Target: a minimum direct gap of 1.84 eV (tolerance 0.01 eV) for ZrS2 (CdI2 type), adjusted through the number of layers. Method: SCAN, VASP. All crystal structures were relaxed beforehand with PBE+D3(BJ). The computed settings are restricted to 1, 2, 3 and 5 layers.

The initial calculation at 2 layers yields 1.98 eV. The result lies above the target. A second run at 3 layers, needed to establish the direction, gives 1.96 eV. The target has not yet been reached in this direction. A run further on, at 5 layers, gives 1.84 eV. With 1.84 eV at 5 layers, the target of 1.84 eV is reached. The search took three runs.